**Finding a wanted density of states near the Fermi level among crystals of space group P4/mmm**

The aim is to find, among 12 crystals of space group P4/mmm, one with a density of states near the Fermi level of 0.822 states/eV per atom ± 0.030 states/eV per atom. Candidates are calculated one by one with MS2 in VASP 6.6.1. All structures had first been relaxed using PBEsol.

The candidates and their known mean atomic mass are listed here.

```
candidate  mean atomic mass (u)
Fe5Co4Pd                     62
Fe5Co4Pt                     71
Re6GePbC2                   142
Ba2TiNbO6                    51
MnGa2Ru                      74
Re6GeSnC2                   133
La2VNiO6                     48
CuAu                        130
Hf2GaAgO6                    63
Co6PdPt                      82
ZnPt                        130
CuIr                        128
```

Earlier results for crystals of space group P4/mmm show that those with a higher mean atomic mass mostly have a higher density of states near the Fermi level. This guides the choice.

First candidate: Fe5Co4Pd. Result: 0.514 states/eV per atom. To bring the value up, a crystal with a higher mean atomic mass is chosen. This is Co6PdPt (82 u), which gives 0.803 states/eV per atom. That is within the tolerance, so this crystal is the one sought. The search took two runs.